Selecting crystals of space group I4_1/amd by their maximum zone-centre phonon frequency without LO shift: a worked example

Which of 14 crystals of space group I4_1/amd has a maximum zone-centre phonon frequency without LO shift of 388.4 cm⁻¹, within 30.0 cm⁻¹? The maximum zone-centre phonon frequency without LO shift is calculated for one candidate at a time with PET-OMAD-S in UPET 0.3.1. From earlier calculations, the mean nearest-neighbour distance of every candidate is already known:

| candidate | mean nearest-neighbour distance (Å) |
|---|---|
| CaHfN2 | 2.208 |
| MgHfN2 | 2.186 |
| LiInO2 | 2.171 |
| SrSi2 | 2.599 |
| HfNbC2 | 2.251 |
| CaCrO4 | 1.763 |
| HfSiO4 | 1.711 |
| LuNbO4 | 1.903 |
| CaWO4 | 1.878 |
| CaCrSe4 | 2.322 |
| LaPO4 | 1.703 |
| NbSiN2 | 1.923 |
| NbAl | 2.763 |
| Bi | 3.225 |

For crystals of space group I4_1/amd, earlier results give a useful rule: when the mean nearest-neighbour distance is larger, the maximum zone-centre phonon frequency without LO shift is mostly lower. The choice below follows this rule.

The first candidate is CaHfN2. Its maximum zone-centre phonon frequency without LO shift comes out as 545.4 cm⁻¹. To lower the result, we choose a larger mean nearest-neighbour distance. The candidate CaCrSe4 (2.322 Å) gives 406.7 cm⁻¹. The result lies within the tolerance around the target, which makes this crystal the answer to the search.